Using SIESTA 5.4.2 with PBEsol, we change the pressure for TiPt (CsCl type) until its density lies within 0.030 g/cm³ of 12.966 g/cm³. You can run the calculation at 0, 3, 6 and 9 GPa, but at no other setting.

The run at 6 GPa comes first and returns 13.340 g/cm³.

So far the result is too high, and pressure raises the density. The search therefore moves to 0 GPa and obtains 12.969 g/cm³. That meets the target 12.966 g/cm³ within the tolerance. Search complete after two runs.